This brief records a search among 10 single layers for an effective hole mass of 0.142 mₑ (tolerance 0.020 mₑ). Each candidate is calculated in turn with FLEUR at the WC level. The crystal structures had been relaxed beforehand with PBE. Earlier calculations provide the minimum direct gap for every candidate, as given in the following table.

```
candidate  minimum direct gap (eV)
CdI2                         2.591
InI                          2.075
AuCl                         2.216
WSe2                         1.547
HfSe2                        1.433
CdF2                         3.824
GeTe                         0.911
InCl                         2.729
InBr                         2.352
MoSe2                        1.452
```

Earlier results for single layers show that those with a larger minimum direct gap mostly also have a larger effective hole mass. This relation guides the choice of the next candidate. For the first candidate, HfSe2, the effective hole mass comes out as 0.174 mₑ. The result is too high, so a crystal with a smaller minimum direct gap is taken next: GeTe, with a minimum direct gap of 0.911 eV. It gives 0.151 mₑ. This is the crystal that was sought, and the search ends here.